### Screening crystals of space group Cmmm for a given formation energy

Which of 15 crystals of space group Cmmm has a formation energy of -0.5836 eV/atom, within 0.0900 eV/atom? The formation energy is calculated for one candidate at a time with PBE in Quantum ESPRESSO.

Known from earlier work, the mean nearest-neighbour distance of each candidate is shown below.

```
candidate   mean nearest-neighbour distance (Å)
TaV4FeO12                                 1.905
Sc3AlN4                                   2.185
FeCoNi2                                   2.484
BaCa2Ti3O9                                2.106
Ta5MoC6                                   2.212
KLaCrO4                                   2.099
VCrO4                                     1.915
Zr4ZnAg                                   2.989
MnPbO4                                    1.962
VMnO4                                     1.908
VW                                        2.647
Fe3Co2Pt                                  2.493
Mn2Ni2N                                   1.931
Ta4CN3                                    2.187
CrCuF4                                    1.988
```

Previous work on crystals of space group Cmmm shows that their mean nearest-neighbour distances and formation energies mostly increase together, which guides the selection. Starting with CrCuF4, we obtain a formation energy of -2.0328 eV/atom. To raise the result, we choose FeCoNi2, whose mean nearest-neighbour distance of 2.484 Å is larger. The calculation gives -0.0499 eV/atom. The result is above the target. We turn to Ta5MoC6, whose mean nearest-neighbour distance is smaller at 2.212 Å, and obtain -0.5393 eV/atom. Ta5MoC6 reaches -0.5393 eV/atom, which meets the target of -0.5836 eV/atom. This took three runs in total.